We want the volume per atom of In2AsP (P-4m2) to come to 26.879 Å³, within 0.020 Å³, and ask which biaxial strain in the (001) plane achieves this. The answer comes from PBE+D3(BJ) calculations in VASP. We can carry out runs at -0.5, 0, +0.5 and +1 % and at no other settings.

The first run, at 0 %, gives 27.008 Å³. So far the value is too high. Physics gives a clear hint here: stretching a crystal usually gives it more volume. Following that hint, we move to -0.5 % and obtain 26.889 Å³. This result lies within the tolerance, which completes the search.